Here the task is to tune the thickness of a film with (001) faces until the density of states near the Fermi level of AlMoB (Cmcm) is 0.385 states/eV per atom, within 0.008 states/eV per atom. The runs are done with r2SCAN+rVV10 in VASP. Before these calculations, all structures were relaxed with PBEsol. The available runs cover 6.2, 7.7, 9.3 and 10.8 Å, and no other settings.

We start at 6.2 Å and get 0.637 states/eV per atom.

With 7.7 Å, the next run gives 0.460 states/eV per atom. This is the only direction left, because the first run used the last setting at one end of the range and its value was too high.

This is an improvement, but not yet enough, so we continue to 9.3 Å and get 0.403 states/eV per atom.

The direction was right, the step too small. At 10.8 Å, further along, the result is 0.383 states/eV per atom.

That is close enough to the target of 0.385 states/eV per atom, and we stop after four runs.

The table gives the complete set of runs described above, from first to last.

| thickness (Å) | DOS within 0.2 eV of the Fermi level (states/eV per atom) |
|---|---|
| 6.2 | 0.637 |
| 7.7 | 0.460 |
| 9.3 | 0.403 |
| 10.8 | 0.383 |